Search over pressure for a target lattice parameter c in FeCuP (P-62m)

This section determines the pressure that gives FeCuP (P-62m) a lattice parameter c of 3.4244 Å, within 0.0020 Å, from PBE calculations in VASP 6.6.1. The available settings are limited to 0, 2, 4 and 6 GPa.

We start at 0 GPa and obtain 3.4570 Å. So far the result is too high. From physics, pressure usually shortens the lattice parameters. This points to 4 GPa, and the run gives 3.4241 Å. This satisfies the tolerance, and the search concludes.